## Finding the pressure that gives MgCu3O4 (P-43m) the wanted volume per atom

We looked for the pressure at which the volume per atom of MgCu3O4 (P-43m) comes to 10.7 Å³, give or take 0.1 Å³. All runs were done with CHGNet 0.3.0 in the chgnet package. The available runs cover 0, 4, 8, 12 and 16 GPa, and nothing in between or beyond.

The first run, at 0 GPa, gives 11.8 Å³. The value so far is too high. Since pressure lowers the volume per atom, the next setting to try is 8 GPa, which gives 11.2 Å³. Drawing a straight line through the last two results puts the target near 14.7 GPa. The nearest setting we can use is 16 GPa, with a result of 10.7 Å³. It is within the tolerance, so the search is done after three runs.